## Finding a target ionisation energy among films with (110) faces

Which of 13 films with (110) faces has an ionisation energy of 5.276 eV, within 0.070 eV? To find out, the ionisation energy is calculated with PBEsol in GPAW 26.7.0 for one candidate at a time.

We begin from the band gap of the candidates, taken from earlier calculations and given in the table that follows.

```
candidate,crystal structure,film,band gap (eV)
NaC(110),I4_1/acd,11.8 Å,3.106
ZnSe(110),zinc blende,8.0 Å,1.908
InP(110),zinc blende,6.2 Å,0.513
Ba2YNbO6(110),–,"9 Å, O at the surface",2.272
SiGe2Sn(110),I-42d,"4.1 Å, H-capped",1.838
LuAuSn(110),half-Heusler,4.6 Å,0.241
Cs2NaScI6(110),Fm-3m,12.6 Å,2.007
InAs(110),zinc blende,10.7 Å,0.634
SrCaSbI(110),P4/mmm,16.5 Å,0.220
LiTeH(110),Pmc2_1,3.7 Å,3.178
CdSe(110),zinc blende,10.7 Å,1.208
RuS2(110),Pa-3,3.9 Å,0.149
Pb5TeSe4(110),C2/m,8.2 Å,0.910
```

We know from earlier results that, within films with (110) faces, a larger band gap usually comes with a higher ionisation energy, and we let this guide the choice. The first candidate is SrCaSbI(110). Its ionisation energy is 3.460 eV. To raise the value, the next candidate is NaC(110), with a larger band gap, namely 3.106 eV. Its result is 4.935 eV. Since the value is too low, we choose LiTeH(110), which has a larger band gap of 3.178 eV. The calculation yields 5.289 eV. With this value inside the tolerance, the search is complete after three runs, and this crystal is the one sought.